Li2FeIrO4 (R-3m): adjusting pressure to reach a set mean nearest-neighbour distance

Runs with MACE-MPA-0 in MACE search for the pressure that brings the mean nearest-neighbour distance of Li2FeIrO4 (R-3m) to 2.099 Å, within 0.001 Å. The available settings are 0, 1.5, 3 and 6 GPa, and nothing in between can be run.

Starting at 0 GPa yields 2.105 Å.

Because pressure usually brings the atoms closer together, a value that is too high calls for a move toward 3 GPa. There the result is 2.094 Å.

From the last two runs, a linear estimate gives roughly 1.6 GPa. 1.5 GPa is the nearest setting on offer, and it yields 2.099 Å.

This lies within the tolerance. Done in three runs.